Which of 11 zinc-doped crystals that contain boron has a substitution energy of 3.35 eV, within 0.10 eV? We calculate the substitution energy one candidate at a time with PET-OMat-S in UPET. Earlier calculations provide the following values of change in volume per atom for the candidates.

| candidate | crystal structure | defect | change in volume (%) |
|---|---|---|---|
| AlBN2 | P-4m2 | Zn-doped, cell of 32 atoms | 0.7 |
| RbMgBO3 | P6_3/mmc | Zn-doped, cell of 36 atoms | 6.2 |
| BaBBiS4 | P-1 | Zn-doped, cell of 42 atoms | 1.6 |
| Mo5SiB2 | I4/mcm | Zn-doped, cell of 32 atoms | 0.4 |
| Mg3BN3 | P6_3/mmc | Zn-doped, cell of 56 atoms | 1.6 |
| AlB2 | P6/mmm | Zn-doped, cell of 54 atoms | 0.3 |
| SiB3 | Imma | Zn-doped, cell of 64 atoms | 1.7 |
| Mg2WB6 | P6/mmm | Zn-doped, cell of 36 atoms | 0.0 |
| InBP2 | P-4m2 | Zn-doped, cell of 32 atoms | -2.1 |
| AlGaBAs3 | P3m1 | Zn-doped, cell of 54 atoms | -0.2 |
| LaNiBN | P4/nmm | Zn-doped, cell of 32 atoms | 1.2 |

For zinc-doped crystals that contain boron, those with a larger change in volume per atom mostly have a higher substitution energy. We use this to choose the next candidate.

We calculate Zn-doped LaNiBN first and get 0.86 eV. Since the result is too low, the next candidate has a larger change in volume per atom: Zn-doped RbMgBO3, at 6.2 %, giving 4.33 eV. Too high. Next is Zn-doped SiB3, whose change in volume per atom is smaller, at 1.7 %. The result is 3.39 eV. This crystal is the one we were looking for.